We look for the strain along [010] under uniaxial stress at which TiVWGe6 (P2) has a uniaxial stress of 7.81 GPa, within 0.80 GPa. All runs use PBE in GPAW. Runs are possible only at -2.4, -1.2, +1.2 and +2.4 %.

Starting at -2.4 % gives -8.56 GPa.

The value so far is too low. Since more stretching needs more tensile stress, the next run used +1.2 %, which gave 3.83 GPa.

A linear estimate from the last two runs puts the target near +2.4 %. We run at +2.4 %, the closest available setting, and get 7.32 GPa.

The result meets the target of 7.81 GPa within tolerance, and the search is complete.